This search looked for the biaxial strain in the (111) plane that brought the in-plane stress of Li2S (antifluorite) to 1.0 GPa, with a tolerance of 0.2 GPa, using PBEsol in Quantum ESPRESSO. Only the settings -2.4, -1.2, +1.2 and +2.4 % were available for the runs.

The search began at −2.4 %, which gave −2.6 GPa. Because more stretching needs more tensile stress, a result that was too low indicated which side to search next. The workflow ran −1.2 % and obtained −1.2 GPa. A straight line through the last two runs reached the target at about +0.7 %. The nearest setting available was +1.2 %, which gave 1.1 GPa. With the result within the tolerance around the target of 1.0 GPa, the search was complete after three runs.